The question is at which strain along [100] under uniaxial stress the mean nearest-neighbour distance of Si2Ge (Cm) reaches 2.360 Å, within 0.001 Å. This can be answered with calculations using PET-MAD-S 1.6 in UPET. Runs can be set up at -2, -1, 0, +1 and +2 %, but not at any setting other than these.

I started at 0 %, which gives 2.370 Å. So far the result is too high, and because stretching a crystal usually moves its atoms apart, the search moves to −2 %. That run gives 2.360 Å. That falls within the tolerance around the target, which ends the search.